Tuning the lattice parameter a of HfO2 (Pca2_1) by varying the pressure

The task is to find the pressure that gives HfO2 (Pca2_1) a lattice parameter a of 5.171 Å within 0.003 Å. Each run is an r2SCAN calculation in VASP 6.6.1. The set of possible settings is fixed: 0, 2.5, 5, 7.5 and 10 GPa.

The first run is at 0 GPa and gives 5.222 Å. So far the value is too high. The next setting follows from the fact that pressure usually shortens the lattice parameters, which points to 2.5 GPa. Its result is 5.203 Å. The straight line through the two most recent points crosses the target at about 6.7 GPa. Running at 7.5 GPa, the nearest option, gives 5.171 Å. That result is within the tolerance of the target, which ends the search.